**Finding the biaxial strain in the (110) plane that gives SrHfO3 (P4/mbm) the wanted density**

The goal is to find the biaxial strain in the (110) plane at which the density for SrHfO3 (P4/mbm) comes to 7.887 g/cm³, within 0.030 g/cm³. I ran PBEsol calculations in the unnamed code at several settings. Runs are limited to -4.5, -3, -1.5 and 0 %, and no other settings are available.

First run: 0 %, giving 7.702 g/cm³. As the value is too low and stretching a crystal usually lowers its density, the search shifts to −1.5 %. That run gave 7.876 g/cm³. That's within the tolerance, so the search is done.